The objective was a volume per atom of 19.15 Å³ (tolerance 0.03 Å³) for SiO2 (Imma), adjusted through the biaxial strain in the (100) plane. Runs were done in CP2K with PBE. The calculations could be set up at -0.8, 0, +0.8 and +1.6 % and at no other settings.

The starting point was 0 %. The result was 18.97 Å³.

The last result was too low. The next setting, +1.6 %, was chosen on the side indicated by the fact that stretching a crystal usually gives it more volume. It gave 19.32 Å³.

The last two runs, joined by a straight line, indicated about +0.82 %. At +0.8 %, the closest available, the result was 19.14 Å³.

The result met the target of 19.15 Å³ within the tolerance, so no further runs were made.